Elastic constant C12 of CsBr (CsCl type) as a function of pressure

Calculations with PBEsol in VASP were used to determine the pressure at which the elastic constant C12 of CsBr (CsCl type) reaches 26.1 GPa, within 2.0 GPa. No settings other than 0, 2, 4 and 8 GPa were considered in the calculations.

The search is started at 0 GPa, where 8.2 GPa is obtained. The extreme setting used first gave too low a value. Consequently, only the settings on one side were left to be tried, and the run with 4 GPa followed, yielding 26.6 GPa. The deviation from the target is within the tolerance. The search was therefore closed.